# Mean nearest-neighbour distance of HfWO5 (Pmm2) tuned by biaxial strain in the (001) plane

Goal: a mean nearest-neighbour distance of 1.9238 Å (within 0.0010 Å) for HfWO5 (Pmm2), to be reached by adjusting the biaxial strain in the (001) plane. All runs used MACE-MPA-0 in MACE 0.3.16. Settings available for the runs: -1, 0, +1 and +2 %. Nothing in between could be run.

A first calculation at 0 % gave 1.9150 Å.

So far the result was too low. It is known that stretching a crystal usually moves its atoms apart. On that basis +1 % was chosen next. It gave 1.9244 Å.

The search ended here, since the result was inside the tolerance. Total: two runs.